Looking for the thickness of a film with (100) faces that puts the work function of Ba2IrO4 (I4/mmm) at 3.056 eV to within 0.004 eV, using LDA calculations in SIESTA. Structures come from an earlier relaxation with r2SCAN. The available settings are limited to 4, 6, 8 and 10 Å, and the answer must be sought among these.

First run at 10 Å: 3.127 eV. Since the first run already used an extreme setting and its value was too high, the search can only move one way. 6 Å is next and gives 3.049 eV. 6 Å and 10 Å enclose the target. Trying 8 Å, which sits between them, gives 3.058 eV. Close enough to 3.056 eV, so we're done.